## Searching crystals of space group Pmmm for a chosen Debye temperature

This part looks for a crystal among 11 crystals of space group Pmmm whose Debye temperature is 507 K, with a tolerance of 9 K. Candidates are calculated one after the other with PET-OMAD-S, using UPET 0.3.1.

For every candidate, the mean atomic mass is already available, as shown below.

| candidate | mean atomic mass (u) |
|---|---|
| PdIr | 149.3 |
| CsGeI2Cl | 99.0 |
| Hf2SiGeO8 | 48.8 |
| Ti3TaSi2Ge2 | 65.7 |
| Ti2NbVPdSi3 | 53.8 |
| ZrTi7Si8 | 40.7 |
| AlGaCu | 53.4 |
| TiNbAl12W2 | 52.0 |
| Sc4AlInN6 | 33.8 |
| Ti3VSi2Ge2 | 49.5 |
| Ti3NbSi2Ge2 | 54.7 |

Earlier results for crystals of space group Pmmm show that those with a higher mean atomic mass mostly have a lower value of the Debye temperature. This was used to guide the choice of candidates. Starting with Ti3NbSi2Ge2, the Debye temperature comes out as 365 K. Since the result is below the target, a crystal with a lower mean atomic mass is chosen next. This is Sc4AlInN6, whose mean atomic mass is 33.8 u, and it gives 755 K. A linear estimate points to a mean atomic mass of about 47.1 u. Among the remaining crystals, Hf2SiGeO8 is closest (48.8 u). For it, 539 K is found. The last two results give a straight line. The target lies at a mean atomic mass of about 51.0 u. Of the candidates left, TiNbAl12W2 is closest (52.0 u). It gives 508 K. The result is within the tolerance, which means this crystal is the answer, found after four runs.